Which of 12 crystals that contain bromine has a mean nearest-neighbour distance of 1.965 Å, within 0.030 Å? The mean nearest-neighbour distance is calculated for one candidate at a time, with WC in SIESTA 5.4.2.

Candidates and their known mean atomic mass:

```
candidate,mean atomic mass (u)
Rb3SbBr6 (Fm-3m),86
NaBr (rock salt),51
K3I2Br (P-3m1),75
CsSnBr3 (cubic perovskite),98
PbBr2 (Pnma),122
LaBr3 (P6_3/m),95
RbBrO3 (R3m),43
LiAg2Br3 (Cmmm),77
CsPbBr2Cl (P4/mmm),107
Y2AsBr3 (P4/mmm),82
Sr2H2BrCl (P4mm),49
Cs2BrCl (Heusler),95
```

Earlier results for crystals that contain bromine show a trend. Those with a higher mean atomic mass mostly have a larger mean nearest-neighbour distance. This guides the choice of the next candidate.

1. Candidate 1 is Rb3SbBr6. The calculated mean nearest-neighbour distance is 3.085 Å.
2. The result is above the target. RbBrO3 has a lower mean atomic mass (43 u) and is tried next. It gives 1.962 Å.

Target met by RbBrO3: 1.962 Å. Runs made: two runs.